## Screening of films that contain platinum for a target work function

Among 13 films that contain platinum, we seek a crystal whose work function equals 4.457 eV to within 0.080 eV. Candidates are calculated one after the other with PBEsol, using SIESTA 5.4.2. The following table lists the candidates together with their mean nearest-neighbour distance, taken from earlier calculations.

```
candidate      crystal structure                    film  mean nearest-neighbour distance (Å)
PtTeSe(11-20)               P3m1                   7.8 Å                                2.543
LiLu2Pt(110)             Heusler                   7.2 Å                                2.870
Ni2Pt(010)                P2_1/m                   6.7 Å                                2.435
FeNi2Pt(110)                Pmmm                   4.2 Å                                2.428
NiPt2Te3(100)                  –  8 Å, Te at the surface                                2.515
PtBi(10-10)            NiAs type                   7.6 Å                                2.786
NiPtGe2(010)              P2_1/m                   5.4 Å                                2.369
PtSn(11-20)            NiAs type                   6.2 Å                                2.694
BaPt(11-20)            NiAs type                   7.5 Å                                2.863
VNiPt(001)                  C2/c                   8.5 Å                                2.497
PtRh(11-20)                 R-3m                   5.4 Å                                2.606
PtSn4(110)                  Ccce                   5.6 Å                                2.695
PdPtSi(100)                I-4m2                   4.0 Å                                2.419
```

Among films that contain platinum, a larger mean nearest-neighbour distance has mostly gone with a smaller work function in earlier results, and the choice is made accordingly.

For BaPt(11-20), the first candidate, the calculation gives 1.828 eV.

Too low a result calls for a smaller mean nearest-neighbour distance. The candidate NiPtGe2(010), at 2.369 Å, gives 4.552 eV.

The last two results, connected by a straight line, point to a mean nearest-neighbour distance of about 2.386 Å. The next candidate is therefore PdPtSi(100), whose mean nearest-neighbour distance of 2.419 Å is closest. Its result is 5.192 eV.

Against the expected tendency, PdPtSi(100) lies further from the target than the previous candidate. The mean nearest-neighbour distance is thus not the only factor, and the search goes on. Since the value is too high, the search moves to a larger mean nearest-neighbour distance and takes PtTeSe(11-20) (2.543 Å), which yields 5.095 eV.

Since the value is too high, the search moves to a larger mean nearest-neighbour distance and takes PtSn(11-20) (2.694 Å), which yields 4.510 eV.

This is the crystal that was looked for, and the search stops here.